To settle which share of Ba replaced by Sr yields a lattice parameter a of 5.118 Å for Ba4BiSb (I4mm), within 0.009 Å, a series of PBEsol calculations was run in GPAW. Runs are available at 0, 25, 50, 75 and 100 % and at no other settings.

Starting at 25 %, the calculation returns 5.181 Å. Since the value is too high and the direction is not yet known, a second run is made at 0 %. It yields 5.183 Å. That moved away from the target, so the search turns around and tries 50 % on the other side, obtaining 5.117 Å. That falls inside the tolerance, which brings the search to a close.